**Which of the crystals of space group P-62m that contain germanium has the wanted formation energy?**

We have 16 crystals of space group P-62m that contain germanium. We look for one with a formation energy of -0.78 eV/atom, within 0.03 eV/atom. Each candidate is calculated separately with MACE-MPA-0, using MACE.

We already know the mean nearest-neighbour distance of every candidate from earlier calculations. The values are as follows.

| candidate | mean nearest-neighbour distance (Å) |
|---|---|
| Pt6SiGe2 | 2.4963 |
| TiNbGe | 2.6094 |
| Fe6Ge2C | 2.2515 |
| TaPdGe | 2.5622 |
| Ni6SiGe2 | 2.3691 |
| Pd2Ge | 2.5492 |
| Sc10Si3Ge3 | 2.7597 |
| TiTaGe | 2.6002 |
| Ge5C | 2.0948 |
| TiNiGe | 2.4720 |
| Ti3Co3Si2Ge | 2.4201 |
| CoMoGe | 2.4298 |
| TiVGe | 2.5707 |
| Y10Si3Ge3 | 2.9489 |
| Pd6Si2Ge | 2.4862 |
| Ni6Si2Ge | 2.3683 |

What do earlier results tell us? For crystals of space group P-62m that contain germanium, the formation energy is mostly lower when the mean nearest-neighbour distance is larger. We pick candidates with this in mind.

The search begins with CoMoGe, which gives -0.14 eV/atom.

The result lies above the target. So we turn to Y10Si3Ge3, which has a larger mean nearest-neighbour distance of 2.9489 Å. Its value is -0.78 eV/atom.

So this is the crystal we wanted. The search took two runs.